In this exercise we look for the pressure at which W3MoS8 (P-6m2) has a band gap of 0.46 eV, within 0.02 eV. The calculations are done with PBE+D3(BJ) in VASP. Runs are available only at 0, 2, 4 and 8 GPa, and no intermediate settings may be used.

At 0 GPa, the starting point, the result is 0.83 eV.

With the first setting taken from one end of the range, the value it gives is too high, and so the search can only continue in one direction. Moving on to 4 GPa, we obtain 0.61 eV.

Drawing a straight line through the last two results, we expect the target near 6.7 GPa. We therefore run at 8 GPa, the closest setting available, and obtain 0.45 eV.

Since this is close enough to the target of 0.46 eV, no further runs are needed.